# A search over crystals of two elements for a given effective electron mass

We want to find, among 10 crystals of two elements, one with an effective electron mass of 0.31 mₑ, give or take 0.02 mₑ. I calculate the effective electron mass with r2SCAN+D3(BJ) in the unnamed code for one candidate after the other. Here is the band gap of each candidate, as known from earlier calculations:

```
candidate,structure,band gap (eV)
SiF4,C2/c,8.909
TeSe11,C2,0.970
MgI2,P4_2/nmc,3.988
Ge3N4,P6_3/m,2.747
BeCl2,Ibam,7.064
H4C5,P2_1/c,3.213
AlN,wurtzite,4.963
ZnI2,P4_2/nmc,2.906
CdS,zinc blende,1.577
CdCl2,R-3m,4.160
```

Earlier results for crystals of two elements show that those with a larger band gap mostly have a larger effective electron mass, so I used that to guide the choice. The first calculation, for SiF4, gave 0.63 mₑ. Since the result is above the target, I moved to a smaller band gap and took BeCl2 (7.064 eV), which gave 0.62 mₑ. The result lies above the target. The next candidate was AlN, with a smaller band gap of 4.963 eV, and it gave 0.31 mₑ. That matches the target of 0.31 mₑ within the tolerance, so this is the crystal I was looking for. It took three runs to find it.